### Locating a crystal with a specified surface energy among films that contain zinc

Calculations with PBEsol in Quantum ESPRESSO 7.5 were made, one candidate at a time, to find which of 15 films that contain zinc reached a surface energy of 0.25 J/m², within 0.04 J/m².

Values of the mean nearest-neighbour distance for all candidates came from earlier calculations and are shown below.

```
candidate          crystal structure    film  mean nearest-neighbour distance (Å)
MgZn2P2(11-20)                 P-3m1   7.8 Å                                2.424
NaZnF3(001)                     Pnma   8.1 Å                                2.044
Zn3Cd2SeS4(11-20)                R3m   4.0 Å                                2.319
SrZnCuGe2(100)                 I-4m2   8.5 Å                                2.591
ZnGaTlO4(11-20)                  R3m   6.8 Å                                1.953
Sr2ZnWO6(010)                 P2_1/c  11.2 Å                                1.993
K4ZnAs2(11-20)                  R-3m   5.7 Å                                2.782
Zn2GeO4(110)                   I-42d  10.1 Å                                1.795
Zn2Cd3S5(010)                     Cm   5.9 Å                                2.358
Zn2CdSe3(11-20)                 P3m1   6.1 Å                                2.431
ZnSiS3(010)                       Cc  22.2 Å                                2.128
Mg3ZnO4(11-20)                  R-3m   7.5 Å                                2.034
Zn2NCl(010)                   Pna2_1   3.6 Å                                1.929
ZnSiN2(11-20)                    R3m   6.1 Å                                1.749
MgZn2Te2Se(010)                 Imm2   6.4 Å                                2.547
```

For films that contain zinc, a larger mean nearest-neighbour distance had mostly coincided with a lower surface energy in earlier results, so candidates were selected with this in mind.

Starting with Zn2NCl(010), the surface energy was found to be 0.80 J/m². To bring the value down, the search moved to a larger mean nearest-neighbour distance: Zn3Cd2SeS4(11-20), with 2.319 Å, gave 0.35 J/m². A straight line through the last two results gave about 2.406 Å for the mean nearest-neighbour distance at the target. The candidate left closest to this was MgZn2P2(11-20), at 2.424 Å, and it gave 0.87 J/m². Against the rule of thumb, the result for MgZn2P2(11-20) lay further from the target than before. The mean nearest-neighbour distance therefore did not account for everything, and the search proceeded. Since the result was too high, the next candidate was chosen with a larger mean nearest-neighbour distance. This was K4ZnAs2(11-20) (2.782 Å), which gave 0.25 J/m². The search therefore ended with this crystal, which came within the tolerance of the target.